# Adjusting pressure to reach a set volume per atom for ZrO2 (Pca2_1)

Task: find the pressure at which the volume per atom of ZrO2 (Pca2_1) reaches 11.39 Å³, within 0.02 Å³. Calculations use r2SCAN in the unnamed code. Runs can only be made at the following settings: -1, 0, 3 and 7 GPa.

The first run, at 3 GPa, gives 11.23 Å³. Status: the value is too low. It is known that pressure lowers the volume per atom. Setting −1 GPa lies on the side this indicates, and its result is 11.45 Å³. A straight line through the last two runs reaches the target at about 0.1 GPa. The nearest available setting, 0 GPa, gives 11.39 Å³. This is within tolerance of the target, and the search ends.